Finding a crystal with a given minimum optical phonon frequency among crystals that contain indium

One candidate at a time, the minimum optical phonon frequency is calculated with PBEsol in the unnamed code until one of 11 crystals that contain indium gives 120.8 cm⁻¹ within 3.0 cm⁻¹.

Known volume per atom per candidate, taken from previous calculations:

| candidate | structure | volume per atom (Å³) |
|---|---|---|
| In6SbAsP4 | Cm | 27.2 |
| InCu2Ag | P-6m2 | 17.3 |
| GaInS2 | Pmn2_1 | 21.4 |
| Y3InN4 | I4/mmm | 14.0 |
| AlGaIn4Sb6 | P3m1 | 32.7 |
| NaIn2 | P6/mmm | 25.4 |
| ScGa2InO6 | P-3m1 | 11.2 |
| InNi2Cu | P4/mmm | 12.8 |
| AlGa2In3P6 | P3m1 | 22.8 |
| AlIn2As2P | Cm | 25.3 |
| GaIn2As3 | Imm2 | 26.2 |

Guide for the search: in crystals that contain indium, earlier results pair a larger volume per atom mostly with a lower minimum optical phonon frequency.

First candidate: GaIn2As3, with a minimum optical phonon frequency of 51.5 cm⁻¹. A smaller volume per atom should raise the result. Candidate InNi2Cu (12.8 Å³) gives 125.9 cm⁻¹. A straight line through the last two results puts the target at a volume per atom of about 13.7 Å³. Nearest among those left: Y3InN4 (14.0 Å³), giving 119.0 cm⁻¹. This crystal meets the target within tolerance, found after three runs. End of search.